Question: at which biaxial strain in the (001) plane does the maximum zone-centre phonon frequency without LO shift of Si3Sn (P-4m2) reach 422.67 cm⁻¹, within 2.00 cm⁻¹? Answered with PBE calculations in CP2K 2026.2. Calculations can be done at -3, -1.5, 0, +1.5 and +3 % only.

At 0 % the calculation gives 445.11 cm⁻¹.

This is too high, but one point gives no direction. Trying +3 %, which gives 423.77 cm⁻¹. This meets the target within the tolerance, and no further runs are needed.